## Biaxial strain in the (001) plane required for a target density in CsMgF3 (cubic perovskite)

This search finds the biaxial strain in the (001) plane for which CsMgF3 (cubic perovskite) reaches a density of 4.809 g/cm³, with a tolerance of 0.006 g/cm³. Runs use PBEsol in VASP 6.6.1. The answer must come from runs at 0, +0.8, +1.6 and +2.4 %, since these are the only settings that can be computed.

The first run, at 0 %, gives 4.892 g/cm³.

The current value is too high, and stretching a crystal usually lowers its density. The search therefore moves to +1.6 %. The result there is 4.808 g/cm³.

With this result inside the tolerance, the search ends. It took two runs.

An interpolation between runs puts the exact value of 4.809 g/cm³ near +1.581 %.